We now ask at which share of Al replaced by Ge the maximum zone-centre vibration frequency of AlNi (CsCl type) reaches 187.6 cm⁻¹, to within 8.0 cm⁻¹, and we answer this with calculations using PET-OMat-S in UPET 0.3.1. We should keep in mind that runs are possible only at 0, 25, 50, 75 and 100 %.

Our first run is made at 25 % and returns 340.6 cm⁻¹. The value is above the target, but from one run alone we cannot tell in which direction to go. A second run at 75 % gives 275.8 cm⁻¹. The last step went in the right direction but not far enough, so we move further on, to 100 %. It gives 191.1 cm⁻¹. That falls within the tolerance, so no further runs are needed, and the search is complete after three runs.